For TiSn3Se4S4 (Cm), we search for the strain along [100] under uniaxial stress that gives a uniaxial stress of 1.422 GPa within 0.200 GPa. The runs use PET-OMAD-S in UPET. Calculations are available only at -3, -1.5, +1.5 and +3 %.

At −1.5 %, the result is −0.951 GPa. The value so far is too low. Since more stretching needs more tensile stress, the next run uses +1.5 %. It gives 0.913 GPa. Drawing a straight line through the last two results points to about +2.3 %. At the nearest setting, +3 %, the result is 1.783 GPa. Between the neighbouring settings +1.5 % and +3 %, the result passes through the target of 1.422 GPa. Neither setting is within the tolerance. The nearest result is 1.783 GPa at +3 %. By linear interpolation, the target would be reached at about +2.4 %.